### Finding a crystal with a given defect formation energy among molybdenum vacancies

The task was to identify, among 16 molybdenum vacancies, a crystal with a defect formation energy of 5.232 eV ± 0.100 eV. I calculated candidates one by one using PBE+D3(BJ) in VASP. For each candidate, the outward shift of the neighbours from earlier calculations is as follows.

```
candidate,crystal structure,defect,mean outward shift of neighbours (Å)
WMoTeSe3,P3m1,"Mo vacancy (next to 6 Se), cell of 35 atoms",0.00
WMoSeS3,P3m1,"Mo vacancy (next to 6 S), cell of 35 atoms",0.06
NbMo2SnS8,P-6m2,"Mo vacancy, cell of 35 atoms",0.19
TaMoSe4,P-6m2,"Mo vacancy, −0.75% biaxial strain in the (0001) plane, cell of 23 atoms",-0.03
TiMoSe2S2,P3m1,"Mo vacancy, cell of 23 atoms",0.03
TiWMo2Se8,P-6m2,"Mo vacancy, cell of 35 atoms",-0.01
WMoTe2S2,P3m1,"Mo vacancy (next to 6 S), cell of 35 atoms",0.19
WMo3S8,Imm2,"Mo vacancy (site 2 of 2), cell of 23 atoms",-0.01
WMoSe4,P-6m2,"Mo vacancy, cell of 23 atoms",-0.07
Nb2Mo2Te3Se5,Pm,"Mo vacancy (site 1 of 2), cell of 23 atoms",-0.04
Mo4TeSe3S4,P3m1,"Mo vacancy (site 3 of 4), cell of 35 atoms",0.02
WMo3Se2S6,P3m1,"Mo vacancy (site 1 of 3), cell of 35 atoms",0.05
W2Mo2TeSe7,P3m1,"Mo vacancy (next to 6 Se), cell of 35 atoms",-0.02
MoTeS,P-3m1,"Mo vacancy (next to 6 S), cell of 35 atoms",0.20
Mo4TeSe4S3,Pm,"Mo vacancy (next to 3 S, 2 Se and 1 Te), cell of 23 atoms",0.00
Mo2TeSe3,P3m1,"Mo vacancy (next to 3 Se and 3 Te), cell of 23 atoms",-0.09
```

For molybdenum vacancies, earlier results show that a larger outward shift of the neighbours mostly goes with a higher defect formation energy, and I choose the next candidate on that basis.

Starting candidate: the Mo vacancy in TiWMo2Se8, result 5.498 eV. To bring the value down, I picked the Mo vacancy in Nb2Mo2Te3Se5, with a smaller outward shift of the neighbours (−0.04 Å), and got 3.692 eV. The result is below the target. Next came the Mo vacancy in W2Mo2TeSe7, with a larger outward shift of the neighbours of −0.02 Å, which gave 5.412 eV. The two latest results, joined by a straight line, point to an outward shift of the neighbours of roughly −0.02 Å. I chose the Mo vacancy in TaMoSe4, whose outward shift of the neighbours of −0.03 Å is closest, and got 5.272 eV. That matches the target of 5.232 eV within the tolerance, so this is the crystal I was after.